A wanted mean nearest-neighbour distance for Ge3Sn (R3m) by adjusting the strain along [0001] under uniaxial stress

At which strain along [0001] under uniaxial stress does the mean nearest-neighbour distance of Ge3Sn (R3m) reach 2.498 Å, within 0.001 Å? Runs with GFN1-xTB in tblite 0.8.0 answer this. The choice is limited to -2, -1, 0, +1 and +2 %, since calculations are possible at these settings and at no others.

Starting at 0 %, the result is 2.508 Å. It is known that stretching a crystal usually moves its atoms apart. Because the current value is too high, the next run used -1 % and obtained 2.502 Å.

By a straight line through the last two runs, the target lies at about -1.7 %. Taking the nearest setting, -2 %, the result is 2.498 Å. Since the result is within the tolerance, the search ends.